Finding the strain along [100] under uniaxial stress that gives Si6Sn5C (Cm) a chosen uniaxial stress

We want the uniaxial stress of Si6Sn5C (Cm) at -0.5 GPa, within 0.1 GPa. Calculations with PET-OMat-S in UPET tell us which strain along [100] under uniaxial stress achieves this. The answer has to come from a fixed set of settings, because runs are possible only at -2.4, -1.2, +1.2 and +2.4 %.

We start with +2.4 % and obtain 0.4 GPa. So far the result is too high. We know that more stretching needs more tensile stress. This points us to +1.2 %, and the run there gives 0.2 GPa. If we draw a straight line through the last two results, it hits the target near -3.0 %. At -2.4 %, the nearest setting, we obtain -0.9 GPa. A straight line through the last two runs reaches the target at about -1.1 %. The nearest available setting is -1.2 %, which gives -0.5 GPa. This result meets the target within the tolerance, and the search ends.